For Sc2SiGeO7 (Cm), the aim was to find the share of O replaced by N at which the gap between filled and empty levels reaches 1.453 eV, to within 0.020 eV. The calculations were made with r2SCAN in VASP. As it stands, we can compute results at 0, 4.76, 7.14 and 14.29 % and at no other settings.

The calculation at 4.76 %, the first of the series, gave 1.537 eV. This value is too high. As one run does not show which way to go, I tried 7.14 % next, which gave 1.460 eV. With this result the target is met within the tolerance, after two runs.